## Selecting from crystals that contain gallium by longitudinal speed of sound

The search covers 14 crystals that contain gallium. For each candidate, the unnamed code calculates the longitudinal speed of sound with PBE. The target is 4.02 km/s, with a tolerance of 0.20 km/s.

Earlier calculations give the volume per atom for every candidate. They are listed below.

| candidate | structure | volume per atom (Å³) |
|---|---|---|
| ScGaN2 | R-3m | 10.604 |
| GaInSbAs | I2_12_12_1 | 29.724 |
| AlGa4As5 | I-4m2 | 23.666 |
| AlGaO3 | cubic perovskite | 9.937 |
| AlGaIn2O6 | P-6m2 | 11.610 |
| Al3GaO6 | R3 | 9.071 |
| AlGaSbAs | R3m | 26.665 |
| Ga3InSb2As2 | Fmm2 | 28.252 |
| ScGaO3 | R-3c | 11.921 |
| Sc3GaIn2N6 | R3 | 14.466 |
| GaBO3 | R-3c | 8.912 |
| GaAlSb2 | Pmn2_1 | 30.064 |
| Be2AlGa3O8 | Pm | 11.366 |
| Ga3InO6 | R3 | 10.792 |

For crystals that contain gallium, earlier results show a trend. Where the volume per atom is larger, the longitudinal speed of sound is mostly lower. The choice of candidates follows this trend.

1. The first calculation is for Be2AlGa3O8. The longitudinal speed of sound is 7.38 km/s.
2. This result is too high. The next candidate therefore has a larger volume per atom. It is Ga3InSb2As2, with a volume per atom of 28.252 Å³. Its result is 4.08 km/s.

This crystal is the one that was looked for. The search ends here.